### Tuning of the volume per atom of Mg5ZnO6 (P31m) by biaxial strain in the (10-10) plane

For Mg5ZnO6 (P31m), the biaxial strain in the (10-10) plane giving a volume per atom of 12.299 Å³ within 0.020 Å³ is located with rigid-ion Morse calculations in LAMMPS 22 Jul 2025. Only 0, +1, +2 and +3 % are supported as settings for new runs.

Starting at +1 %, the result is 12.085 Å³. It is known that stretching a crystal usually gives it more volume. With the current value too low, +3 % was therefore chosen next, and 12.300 Å³ was obtained. This result lies within the tolerance of the target value, so no further runs were made. From interpolation between the runs, about +2.99 % would give exactly 12.299 Å³.